I ran r2SCAN in the unnamed plane-wave code to find the pressure at which TiAl (P4/mmm) reaches a volume per atom of 15.56 Å³. The tolerance was 0.10 Å³. At the moment the only settings I can compute are -2, -1, 0, 0.9, 2.1, 4.5, 9, 15, 22.5 and 30 GPa.

Starting at 0 GPa, I got 16.06 Å³. The current value is too high. The relevant fact here is that pressure lowers the volume per atom. Following it, the next setting is 15 GPa. That run gives 14.50 Å³. The linear estimate from the last two runs is about 4.81 GPa. I used 4.5 GPa, the closest setting, and got 15.51 Å³. That is close enough to the target of 15.56 Å³, and I stopped there.